There are 9 crystals of three elements. We need one with a volume per atom of 18.9 Å³ within 0.6 Å³. Each candidate is run separately with TPSS in VASP 6.6.1. The table lists the known mean atomic mass of each candidate.

\begin{tabular}{lrr}
\hline
candidate & structure & mean atomic mass (u) \\
\hline
TiMoGe & P3m1 & 72.1 \\
KNbO3 & P4mm & 36.0 \\
ZrTiO4 & P-4m2 & 33.8 \\
RuSnAs2 & R3m & 92.4 \\
TiSiC2 & R3m & 25.0 \\
GdB3O6 & C2/c & 28.6 \\
TiPbS3 & cubic perovskite & 70.2 \\
Mg3ZnTe4 & P-43m & 81.1 \\
NbRuSb & half-Heusler & 105.2 \\
\hline
\end{tabular}

The choice follows a trend seen in earlier results. For crystals of three elements, those with a higher mean atomic mass mostly have a larger volume per atom.

Start: TiPbS3, with a volume per atom of 21.4 Å³. Too high, so we look for a lower mean atomic mass. ZrTiO4 has 33.8 u. It gives 10.6 Å³. Too low, so we look for a higher mean atomic mass. KNbO3 has 36.0 u. It gives 13.4 Å³. The search ends here without a match. The expected mean atomic mass lies between 36.0 u and 70.2 u. This follows from the data collected and the rule used to pick candidates. The untried candidates all lie outside this range. TiPbS3 came closest, with 21.4 Å³.